# Workflow record: density of Pd4SiGe (Pmmn) controlled by pressure

The question was which pressure gave Pd4SiGe (Pmmn) a density of 9.772 g/cm³, within 0.020 g/cm³. It was answered with calculations using PBE in VASP. The workflow allowed runs at 0, 2, 4 and 6 GPa and at no other settings.

A first calculation was made at 2 GPa. The result was 9.907 g/cm³. At this point the result was too high. It is known that pressure raises the density. The search therefore moved to 0 GPa, which gave 9.775 g/cm³. The tolerance was met at this point, and the search ended.